Which share of Ge replaced by C gives SiGe (zinc blende) a shear modulus of 51.35 GPa, to a tolerance of 6.00 GPa? Runs with PET-MAD-S 1.6 in UPET settle the question. Calculations are available at the following settings only: 0, 25, 50, 75 and 100 %.

The initial run is made at 100 % and gives 172.20 GPa. At the extreme setting used first, the value was too high. This leaves only the settings on one side to be tried. The run at 75 % gives 130.15 GPa. From the last two runs, a linear estimate puts the target at about 28 %. At 25 %, the nearest setting to this, the result is 65.73 GPa. The last step went the right way but not far enough, so the next run is at 0 %, further on. It gives 47.40 GPa. This falls within the tolerance of the target, so the search ends. Exactly 51.35 GPa would correspond, on interpolation between the runs, to about 5.4 %.